Matching a target maximum zone-centre phonon frequency without LO shift within crystals with the half-Heusler structure

This entry searches 10 crystals with the half-Heusler structure for one whose maximum zone-centre phonon frequency without LO shift is 229.4 cm⁻¹ to within 6.0 cm⁻¹. Candidates are calculated one after another with PBEsol, using VASP 6.6.1. Earlier calculations give the mean nearest-neighbour distance of each candidate, as listed in the table below.

```
candidate  mean nearest-neighbour distance (Å)
InAuSn                                  2.8581
TiGaAu                                  2.6046
NbRuSb                                  2.6508
ScNiSb                                  2.6136
HfCoAs                                  2.5323
NiPbC                                   2.4569
LuCdSn                                  2.9235
CaHF                                    2.3373
AlCuRu                                  2.4291
ZrPtSi                                  2.6291
```

Within crystals with the half-Heusler structure, previous results suggest that a larger mean nearest-neighbour distance usually comes with a lower maximum zone-centre phonon frequency without LO shift, so the mean nearest-neighbour distance serves as a guide.

The calculation for ScNiSb, the first candidate, yields a maximum zone-centre phonon frequency without LO shift of 247.2 cm⁻¹.

Since the result lies above the target, the next candidate should have a larger mean nearest-neighbour distance. The crystal ZrPtSi, with 2.6291 Å, gives 265.9 cm⁻¹.

With ZrPtSi the value went the wrong way, despite what the mean nearest-neighbour distance suggested, so more than the mean nearest-neighbour distance is at work here. Further candidates follow. Since the result lies above the target, the next candidate should have a larger mean nearest-neighbour distance. The crystal InAuSn, with 2.8581 Å, gives 114.9 cm⁻¹.

The last two results, taken on a straight line, point to a mean nearest-neighbour distance of about 2.6845 Å, so NbRuSb is chosen, whose mean nearest-neighbour distance of 2.6508 Å is closest among those left. It gives 233.3 cm⁻¹.

The result lies within the allowed deviation from the target, and this crystal ends the search.